The question addressed was at which biaxial strain in the (110) plane the volume per atom of AlRu (CsCl type) attains 13.11 Å³, within 0.03 Å³. It was answered by r2SCAN calculations performed with VASP. The accessible settings are restricted to -1.6, -0.8, 0, +0.8 and +1.6 %, and no runs are possible at any other value.

The starting point was -1.6 %, for which 12.99 Å³ was found. So far the result is too low. It is known that stretching a crystal usually gives it more volume. Accordingly, -0.8 % is chosen as the next setting, and 13.13 Å³ is obtained.

The target of 13.11 Å³ is thus met within the tolerance, and the search is ended after two runs. By interpolation between the runs, exactly 13.11 Å³ would be reached at about -0.914 %.